There are 12 crystals of space group I-42d that contain tin to choose from. The target is a mean nearest-neighbour distance of 2.871 Å, with a tolerance of 0.030 Å. The candidates are calculated one after another with r2SCAN in the unnamed code. The mean atomic mass is already known for every candidate. It is listed in the table below.

```
candidate  mean atomic mass (u)
ZnSnN2                       53
GeSn3                       107
Sn3Sb                       119
Sn3Pb                       141
SiSn3                        96
ZnSnP2                       62
InSn3                       118
SiSnP2                       52
SnPb3                       185
Sn3Bi                       141
ZnSnAs2                      83
ZnSnSb2                     107
```

The choice of candidate follows earlier results. For crystals of space group I-42d that contain tin, the mean atomic mass and the mean nearest-neighbour distance mostly rise together.

For the first run, I chose SiSnP2. Its calculated mean nearest-neighbour distance is 2.403 Å. This result is too low. So the next candidate should have a higher mean atomic mass. I chose GeSn3, with a mean atomic mass of 107 u. It gives 2.889 Å. The target of 2.871 Å is met within the tolerance. The search over crystals took two runs.